For MoS2 (R3m), we look for the biaxial strain in the (0001) plane giving a band gap of 0.81 eV, accepting results within 0.01 eV. The calculations use PBE+D3(BJ) in GPAW 26.7.0. No intermediate settings are available, as runs are limited to -3, -2, -1 and 0 %.

The search begins with a run at 0 %. The result is 0.75 eV. With the first run at the limit of the range giving too low a value, the remaining settings all lie on one side of it. Of these, -1 % is taken next. The result is 0.78 eV.

The last two runs, joined by a straight line, point to about -2.0 %. Running at the nearest available setting, -2 %, gives 0.81 eV. This lies within the tolerance, so the search ends.